Target: a density of 6.9 g/cm³, within 0.2 g/cm³, among 14 crystals that contain tin. Candidates are run one by one with PET-MAD-S 1.6 in UPET 0.3.1.

The mean atomic mass of each candidate is already known:

| candidate | structure | mean atomic mass (u) |
|---|---|---|
| SnSiO4 | F-43m | 35 |
| Cu2SnS3 | Imm2 | 57 |
| CaSnSe2 | P4/mmm | 79 |
| Zn4SnTe4Se | P4mm | 97 |
| AlGaIn2Sn8P4 | P-6m2 | 87 |
| SiGe2Sn | P3m1 | 73 |
| Si7Sn | P-43m | 39 |
| Cs2SnBr3Cl3 | R-3m | 81 |
| AuSn | R-3m | 158 |
| Cu6GeSn | Pmm2 | 72 |
| CaSn2PbO6 | Pmm2 | 58 |
| SnBi2Se4 | Cccm | 122 |
| ZnSnN2 | Pna2_1 | 53 |
| Sr2TiSnO6 | I4/m | 44 |

Earlier results for crystals that contain tin show that those with a higher mean atomic mass mostly have a higher density. This guides the choice here.

1. Cu2SnS3 is run first and yields 4.7 g/cm³.
2. That is too low, so a crystal with a higher mean atomic mass is next: AlGaIn2Sn8P4, at 87 u. It gives 6.0 g/cm³.
3. Joining the last two results by a straight line points to a mean atomic mass of about 108 u. Among the rest, Zn4SnTe4Se, at 97 u, is closest. Its result is 5.8 g/cm³.
4. This runs against the rule of thumb: Zn4SnTe4Se lands further from the target. Mean atomic mass is not the only factor. To bring the value up, SnBi2Se4 follows, whose mean atomic mass of 122 u is higher. Result: 6.9 g/cm³.

This is the crystal that was sought, and the search ends.